On the strain along [001] under uniaxial stress needed for a given maximum zone-centre phonon frequency without LO shift in ZrHfTi2O8 (Pmm2)

For ZrHfTi2O8 (Pmm2), the aim is a maximum zone-centre phonon frequency without LO shift of 643.1 cm⁻¹, within 0.5 cm⁻¹, and the strain along [001] under uniaxial stress needed for it is sought through calculations with MACE-MPA-0+D3(BJ) in MACE. Runs could be performed at 0, +1.2, +2.4 and +3.6 % and at no other settings.

Starting at +3.6 %, the value obtained is 647.6 cm⁻¹. With the first run placed at the extreme end of the range and its result too high, the search could only move in one direction. +1.2 % was therefore tried next, giving 640.1 cm⁻¹. Drawing a straight line through the last two results puts the target near +2.2 %, so the next run is at +2.4 %, the closest setting available. It gives 643.0 cm⁻¹. The result falls within the tolerance, which concluded the search.